This search varies the strain along [100] under uniaxial stress for ScAlIn2N4 (Cm). The target transverse strain is 0.30 %, within 0.06 %. Each run is a calculation with PET-OMat-S in UPET. Calculations can be done at -2, -1, +1 and +2 % and at no other setting.

At +1 %, the first run gives -0.27 %. The value so far is too low. Since a crystal that is stretched in one direction usually shrinks across it, the next setting is -2 %. It gives 0.61 %.

A straight line through the last two runs reaches the target at about -0.9 %. The nearest available setting is -1 %. It gives 0.32 %. This matches 0.30 % within the tolerance. The search stops after three runs.

Each run described above appears in the table, in the order in which it was made.

```
strain (%)  transverse strain (%)
1                           -0.27
-2                           0.61
-1                           0.32
```